The question considered here is which pressure gives AlNi (CsCl type) an electron mean free path at 300 K of 20.29 nm, to within 0.20 nm. It is answered with r2SCAN calculations carried out in the unnamed plane-wave code. The set of settings at which calculations were possible is limited to 0, 3, 6, 9 and 12 GPa.

Calculated at 0 GPa, the value is 18.58 nm. A value that is too low at an extreme setting leaves only one direction open. Accordingly, 3 GPa was examined next, and it gave 19.44 nm.

A linear estimate from the last two runs places the target near 6.0 GPa. The closest setting that can be used is 6 GPa, and there the value is 20.26 nm. With this result inside the tolerance, the search is complete after three runs.

The following table gathers the runs described in this section, listed in the order in which they were performed.

```
pressure (GPa)  electron mean free path at 300 K (nm)
0                                               18.58
3                                               19.44
6                                               20.26
```